Search among crystals of two elements for a target density

The aim was to find which of 9 crystals of two elements had a density of 18.12 g/cm³, within 0.30 g/cm³. The density was calculated for one candidate at a time with LDA in VASP.

Each candidate's mean atomic mass was available in advance and is tabulated here.

| candidate | mean atomic mass (u) |
|---|---|
| MgS (Imm2) | 28.2 |
| PtSn2 (fluorite) | 144.2 |
| AlN (P6_3mc) | 20.5 |
| SiGe3 (P-4m2) | 61.5 |
| FeB4 (Pnnm) | 19.8 |
| ZrH3 (ReO3 type) | 23.6 |
| CaMg (P4/mmm) | 32.2 |
| GdO (zinc blende) | 86.6 |
| Hg3Pt (Cu3Au type) | 199.2 |

Among crystals of two elements, a higher mean atomic mass had mostly gone with a higher density in earlier results. The search used this as a guide, within crystals of two elements only.

Candidate 1, CaMg, gave a density of 1.87 g/cm³.

Below target, so the search moved to a higher mean atomic mass: Hg3Pt (199.2 u) gave 18.00 g/cm³.

This crystal met the target, so the search stopped here.